## Mean nearest-neighbour distance of BaSrF4 (P4/nmm) as a function of biaxial strain in the (001) plane

This section finds the biaxial strain in the (001) plane giving BaSrF4 (P4/nmm) a mean nearest-neighbour distance of 2.5727 Å, within 0.0008 Å, using PBEsol calculations in VASP. Runs exist for -0.5, 0, +0.5 and +1 % only. Other settings are not covered.

The first run, at 0 %, gives 2.5619 Å. Value so far: too low. Physically, stretching a crystal usually moves its atoms apart. The search therefore moves to +0.5 %, with the result 2.5672 Å. The last two runs, joined by a straight line, give an estimate of +1.02 %. At +1 %, the nearest setting available, the result is 2.5727 Å. The result matches 2.5727 Å within the tolerance. The search ends after three runs.